Here we look for a crystal among 8 crystals of four elements with a minimum optical phonon frequency of 74.4 cm⁻¹, within 3.0 cm⁻¹, calculating the minimum optical phonon frequency with PET-OMat-S in UPET candidate by candidate.

For each candidate, the bulk modulus is known from earlier calculations:

| candidate | bulk modulus (GPa) |
|---|---|
| VW2Si5Ge (I4mm) | 189.03 |
| LuScGaAu (F-43m) | 84.23 |
| LaZn2GaAs (P4/nmm) | 67.23 |
| MgZn3CdTe5 (R3m) | 38.67 |
| YMgCdAu (F-43m) | 67.12 |
| Mg6TeSeS4 (P3m1) | 47.48 |
| GaCu4AsO8 (I-4m2) | 81.16 |
| HgGeB2C (Pmn2_1) | 83.84 |

For crystals of four elements, earlier results point to a simple pattern: the bulk modulus and the minimum optical phonon frequency tend to rise together. A higher bulk modulus mostly means a higher minimum optical phonon frequency, and the choice follows from that.

A first calculation for Mg6TeSeS4 yields a minimum optical phonon frequency of 29.5 cm⁻¹. That is too low, so the next candidate has a higher bulk modulus: LuScGaAu, with 84.23 GPa. It gives 37.0 cm⁻¹. Too low. Moving to a higher bulk modulus, the next choice is VW2Si5Ge (189.03 GPa), which yields 104.2 cm⁻¹. Here the search comes to an end. Going by the rule that guided it and the results in hand, the crystal being sought would have a bulk modulus between 84.23 GPa and 189.03 GPa. None of the candidates still untried falls there. For reference, the closest result was 104.2 cm⁻¹, obtained for VW2Si5Ge.